**Biaxial strain in the (110) plane and the volume per atom of GaN (zinc blende)**

Calculations with PBEsol, performed in Quantum ESPRESSO, are used to determine the biaxial strain in the (110) plane at which GaN (zinc blende) attains a volume per atom of 11.07 Å³, within 0.02 Å³. Runs are restricted to the settings -3, -2, -1 and 0 %.

The initial run is made at -1 % and gives 11.22 Å³. At this stage the result was too high. It is known that stretching a crystal usually gives it more volume. Accordingly, the search moved to -3 %, where the calculated value was 10.92 Å³. Drawing a straight line through the two latest results gives about -2.0 % for the target. The run is made at -2 %, the nearest available setting, and yields 11.07 Å³. This satisfies the tolerance. In total the search comprised three runs.